Identification among crystals that contain tin of a crystal with a given band gap

From a set of 12 crystals that contain tin, a crystal with a band gap of 0.452 eV (tolerance 0.100 eV) is sought. The calculations are carried out with HSE06@PBE in GPAW, for one candidate at a time. The structural parameters on which these values rest were obtained in an earlier relaxation with PBEsol.

The values of the mean atomic mass, known beforehand for all candidates, are given in the table below.

| candidate | structure | mean atomic mass (u) |
|---|---|---|
| Zn2Sn3O8 | C2/m | 47.3 |
| HfSnPb2O6 | P4/mmm | 80.8 |
| SiGeSn4O8 | P3m1 | 50.3 |
| Ge5SnTe6 | Pm | 104.0 |
| HfSi2SnO8 | Pm | 40.1 |
| K2SiSnCO7 | P2_1/m | 29.1 |
| RbKSn2O3 | R-3m | 58.6 |
| Li2WSnO6 | P4/m | 41.2 |
| Si3Ge3Sn2 | Cm | 67.4 |
| Mg2GeSn5O8 | Pm | 52.7 |
| Hf3SnO8 | P-4m2 | 65.2 |
| CsLaSn2O6 | I-42m | 60.5 |

Among crystals that contain tin, earlier results indicate that a higher mean atomic mass mostly goes with a smaller band gap. The choice of candidates follows this trend.

K2SiSnCO7 is taken as the starting candidate, and its band gap is found to be 5.136 eV. Too high, so HfSnPb2O6 is tried next, with a higher mean atomic mass of 80.8 u. Its result is 3.624 eV. That is too high, so the next candidate has a higher mean atomic mass: Ge5SnTe6, at 104.0 u. It gives 0.428 eV. The deviation from the target is within the tolerance, which identifies this crystal as the one sought.